Goal: find the biaxial strain in the (110) plane at which the strain normal to the plane of Si2Sn (I-4m2) equals -0.921 % to within 0.200 %. Method: GFN1-xTB calculations in tblite. Only the following settings can be used in a run: -1.6, -0.8, +0.8 and +1.6 %.

The first run, at -1.6 %, gives 1.854 %.

At this point the result is too high. It is known that a crystal that is stretched in a plane usually gets thinner across it. Applying this, the next setting is +0.8 %, and the run gives -0.919 %.

This result is within the tolerance, and the search ends after two runs.